We sought the pressure at which the width of the top valence band of MoTe2 (P6_3/mmc) reaches 1.13 eV, within 0.02 eV, using PBE+D3(BJ) calculations in the unnamed plane-wave code. Within this study, runs can be made at -2, -1, 0, 0.3, 0.7, 1.5 and 5 GPa and at no other setting.

Our initial setting of 0 GPa gives 1.03 eV.
Being too low, the result alone does not indicate the way to go, so we tried -2 GPa next and obtained 0.89 eV.
At 1.5 GPa, the setting closest to the linear estimate of 1.43 GPa, the result is 1.14 eV.
No further settings were tried, as this value falls within the tolerance. The search thus required three runs.